The search covers 10 crystals of space group F-43m and seeks a shear modulus of 18.9 GPa, within 0.4 GPa. The shear modulus of each candidate is calculated separately with PET-OMAD-S in UPET. The volume per atom of the candidates, as obtained in earlier calculations, is summarised in the following table.

<table>
<tr><th>candidate</th><th>volume per atom (Å³)</th></tr>
<tr><td>LiZnPtSn</td><td>15.54</td></tr>
<tr><td>WTeS</td><td>21.80</td></tr>
<tr><td>Hf5GeN8</td><td>12.49</td></tr>
<tr><td>Li2InPd</td><td>15.72</td></tr>
<tr><td>In2AsP</td><td>26.78</td></tr>
<tr><td>Li2InPt</td><td>15.59</td></tr>
<tr><td>Li2GaAu</td><td>14.44</td></tr>
<tr><td>CsRbSnBr6</td><td>34.19</td></tr>
<tr><td>LiAgPtSn</td><td>16.34</td></tr>
<tr><td>TiAgPtRu</td><td>14.97</td></tr>
</table>

For crystals of space group F-43m, earlier results indicate that the volume per atom and the shear modulus mostly move in opposite directions: a larger volume per atom tends to accompany a smaller value of shear modulus. The choice of candidates follows this.

Starting with LiZnPtSn, the shear modulus is found to be 23.5 GPa. This result is too high, so the next candidate has a larger volume per atom: LiAgPtSn, with 16.34 Å³. It gives 17.9 GPa. The result lies below the target. The search therefore moves to Li2InPd, whose volume per atom is smaller at 15.72 Å³, and obtains 18.6 GPa. The crystal therefore meets the requirement, and no further candidate is examined.